The task is to find the pressure at which Zn2GaSi (Heusler) has a volume per atom of 15.85 Å³, give or take 0.10 Å³. We use MACE-MPA-0 in MACE and try one setting after another. Only 0, 4, 8 and 12 GPa are available as settings for the runs, and any answer must be chosen from among them.

The first run is made at 0 GPa and gives a value of 16.82 Å³. Since the result so far is too high and since pressure lowers the volume per atom, the sensible next step is 8 GPa. Running it gives 15.13 Å³. A linear estimate from the last two runs points to roughly 4.6 GPa. The nearest setting we can use is 4 GPa, which gives 15.86 Å³. The result lies within the tolerance, which means the search is finished. Reaching 15.85 Å³ took three runs.